Finding the biaxial strain in the (100) plane at which WMo (Cmmm) reaches a target mean nearest-neighbour distance

The question is at which biaxial strain in the (100) plane the mean nearest-neighbour distance of WMo (Cmmm) reaches 2.713 Å, within 0.002 Å. We answer it with MACE-MPA-0 calculations in MACE. Only -3, -2, -1 and 0 % are possible settings for a run here.

We start at 0 % and get 2.734 Å. The value so far is too high. Since stretching a crystal usually moves its atoms apart, the next setting to try is −2 %, and it gives 2.712 Å. That is inside the tolerance. No further runs are needed.